The biaxial strain in the (0001) plane at which the volume per atom of CaV2As2 (P-3m1) attains 19.573 Å³, to within 0.030 Å³, is to be determined. For this purpose, calculations are carried out with SevenNet-0 using SevenNet 0.13.0. The settings open to calculation are restricted to -0.75, 0, +0.75 and +1.5 %.

A first calculation is made at 0 %, giving 19.413 Å³.
The value obtained so far is too low. Since stretching a crystal usually gives it more volume, the next run is made at +0.75 %, which gives 19.579 Å³.
This value lies within the tolerance of the target, so the search is concluded after two runs.